At which biaxial strain in the (010) plane does the volume per atom of AuGe4 (Ccce) reach 19.29 Å³, within 0.03 Å³? Calculations with PET-MAD-S 1.6 in UPET answer this. The choice of setting is limited to -1.2, 0, +1.2 and +2.4 %.

At 0 %, the first run gives 19.13 Å³.

The current value is too low. Physics tells us that stretching a crystal usually gives it more volume. This points to +1.2 %, which gives 19.30 Å³.

This meets the target 19.29 Å³. No further runs are needed.